Screening crystals that contain germanium by maximum zone-centre phonon frequency without LO shift

Using UPET at the PET-MAD-S 1.6 level, we looked for a crystal among 10 crystals that contain germanium whose maximum zone-centre phonon frequency without LO shift is 856.49 cm⁻¹, within 10.00 cm⁻¹, one calculation at a time.

The bulk modulus of each candidate is already known from earlier calculations:

| candidate | bulk modulus (GPa) |
|---|---|
| Si5Ge6Sn3 (R3m) | 64 |
| HfPt4Ge (P-6m2) | 180 |
| Si4Ge7Sn3 (R3m) | 64 |
| CsRbGe2Cl6 (Pm) | 11 |
| ZrTiSiGe (Pm) | 126 |
| GeSnSeS (P4/mmm) | 54 |
| Ta2Si3Ge (Amm2) | 153 |
| Ge2SnTe2Se (P-3m1) | 47 |
| NbW3Si6Ge2 (Cm) | 181 |
| Hf2SiGeO8 (C2/m) | 248 |

Earlier results for crystals that contain germanium suggest that the maximum zone-centre phonon frequency without LO shift is mostly higher where the bulk modulus is higher, and the search uses this as a guide.

Starting with HfPt4Ge, we obtain 180.19 cm⁻¹. The value is too low, so the next candidate, Hf2SiGeO8, has a higher bulk modulus (248 GPa). It yields 856.51 cm⁻¹. This crystal matches the target of 856.49 cm⁻¹, and the search stops.